### How we set the lattice parameter c of TiNiSi4 (Amm2) by changing the pressure

We wanted to find the pressure at which TiNiSi4 (Amm2) had a lattice parameter c of 12.185 Å, give or take 0.020 Å. For that we ran PBEsol in VASP. Only the settings 0, 2.5, 5 and 7.5 GPa are admissible for the calculations.

We opened with a run at 0 GPa. It returned 12.418 Å. At this point the value was too high. We knew that pressure usually shortens the lattice parameters, so we moved to 2.5 GPa, which gave 12.299 Å. The linear estimate from the last two runs put the target at about 4.9 GPa, so we went to 5 GPa, the nearest available setting. That gave 12.191 Å. That fell inside the tolerance, and we were done after three runs.